**FeNiPd2 (P2/m): finding the pressure that gives the wanted lattice parameter a**

At which pressure does the lattice parameter a of FeNiPd2 (P2/m) come to 4.4697 Å, within 0.0050 Å? We run EAM calculations in LAMMPS 22 Jul 2025 to find out. We restrict the search to 0, 4, 8 and 12 GPa, since the setup allows runs at these settings only.

The first result is 4.4969 Å, at 8 GPa. The last run leaves the value too high. It is known that pressure usually shortens the lattice parameters. Accordingly, the next run takes 12 GPa, giving 4.4667 Å. The result matches 4.4697 Å within the tolerance, and the search stops after two runs.